The shear modulus of BN (zinc blende) as the strain along [110] under uniaxial stress is varied

This section finds the strain along [110] under uniaxial stress that gives BN (zinc blende) a shear modulus of 395.89 GPa, within 1.00 GPa. All runs used PBEsol as implemented in Quantum ESPRESSO 7.5. Only -3, -2, -1 and 0 % are available as settings for the runs.

The first run, at 0 %, gives 388.23 GPa. Since the first run used an extreme setting and came out too low, the search could only continue in one direction. -1 % was next and gave 393.57 GPa.

The step was in the right direction but too short. A run at -2 % gives 398.63 GPa. Neither -2 % nor -1 % gives a result within the tolerance, although the two settings are neighbours and the target of 395.89 GPa lies between their results. The best result is 393.57 GPa, for -1 %. A straight line through both results reaches the target at roughly -1.5 %.

All runs described above are collected in the following table, in order.

```
strain (%)  shear modulus (GPa)
0                        388.23
-1                       393.57
-2                       398.63
```